To identify which of 8 crystals of space group P4/mmm has a bulk modulus of 76 GPa within 6 GPa, we calculate the candidates one at a time with PBE in VASP. We collect the volume per atom of the candidates, taken from earlier calculations, in the following table.

```
candidate,volume per atom (Å³)
PdPt,15.4
AlCo2Cu,11.5
LiPSe2,18.3
BaCaSn2O6,14.0
HfAl2SnO6,10.3
CsHgIBr2,39.5
BeHgS2,17.9
La2ZnAu,26.9
```

For crystals of space group P4/mmm, earlier results link a larger volume per atom to a lower bulk modulus in most cases, which directs the search.

The first candidate, BeHgS2, gives 83 GPa. To bring the value down, we select La2ZnAu, whose volume per atom of 26.9 Å³ is larger, and obtain 54 GPa. The last two results place the target at a volume per atom of about 20.1 Å³ on a straight line. Nearest among the remaining crystals is LiPSe2 (18.3 Å³), which gave 63 GPa. Search terminated without result. From the results so far and the search rule, the sought crystal should have a volume per atom between 17.9 Å³ and 18.3 Å³. None of the untried candidates falls in this interval. Closest value obtained: 83 GPa, for BeHgS2.